The aim was to find the biaxial strain in the (0001) plane at which the density of Mo2Te2SeS (P3m1) reached 7.067 g/cm³, within 0.020 g/cm³. Calculations with rev-vdW-DF2 in Quantum ESPRESSO were used to answer this. Calculations could be carried out only at -2, -1, 0, +1 and +2 %.

At 0 %, the first run gave 6.962 g/cm³. The run left the value too low. As stretching a crystal usually lowers its density, the setting was moved to -2 %, and the result was 7.174 g/cm³. A linear estimate from the last two runs put the target at about -1.0 %, so the next run was made at the nearest available setting, -1 %. It gave 7.065 g/cm³. The result lay close enough to the target of 7.067 g/cm³, so the search stopped here.

All runs were recorded in the following table in the sequence in which they were made.

```
strain (%)  density (g/cm³)
0                     6.962
-2                    7.174
-1                    7.065
```